## Screening crystals of space group P-3m1 for a desired elastic constant C13

This section searches 11 crystals of space group P-3m1 for one whose elastic constant C13 equals 23.43 GPa, allowing a deviation of 4.00 GPa. Each candidate is calculated separately in UPET 0.3.1 with PET-OMAD-S. For each candidate, the mean nearest-neighbour distance has been determined in previous calculations, as summarised in the table below.

```json
[
  {"candidate": "CaMg2Sb2", "mean nearest-neighbour distance (Å)": 2.914},
  {"candidate": "Ba2SnS3", "mean nearest-neighbour distance (Å)": 3.057},
  {"candidate": "Hf2TiC2N", "mean nearest-neighbour distance (Å)": 2.227},
  {"candidate": "LaIn2N3", "mean nearest-neighbour distance (Å)": 2.388},
  {"candidate": "ScIn2N3", "mean nearest-neighbour distance (Å)": 2.283},
  {"candidate": "SrZn2N2", "mean nearest-neighbour distance (Å)": 2.215},
  {"candidate": "SrSi2Sn2", "mean nearest-neighbour distance (Å)": 2.804},
  {"candidate": "Ti2TaC2N", "mean nearest-neighbour distance (Å)": 2.144},
  {"candidate": "SrHg2As2", "mean nearest-neighbour distance (Å)": 2.790},
  {"candidate": "YIn2N3", "mean nearest-neighbour distance (Å)": 2.357},
  {"candidate": "YGa5N6", "mean nearest-neighbour distance (Å)": 2.156}
]
```

In selecting candidates, use is made of the observation, based on earlier results for crystals of space group P-3m1, that a larger mean nearest-neighbour distance is mostly associated with a lower elastic constant C13. Starting with ScIn2N3, the calculated elastic constant C13 is 94.27 GPa. Since the result exceeds the target, the next candidate is chosen with a larger mean nearest-neighbour distance. This is SrHg2As2, with a mean nearest-neighbour distance of 2.790 Å, and its calculation yields 31.34 GPa. The straight line defined by the last two results reaches the target at a mean nearest-neighbour distance of approximately 2.854 Å. The next calculation is therefore made for SrSi2Sn2, whose mean nearest-neighbour distance of 2.804 Å is closest, and gives 24.24 GPa. As this value is within the tolerance of the target, the search is concluded, and this crystal is the one sought.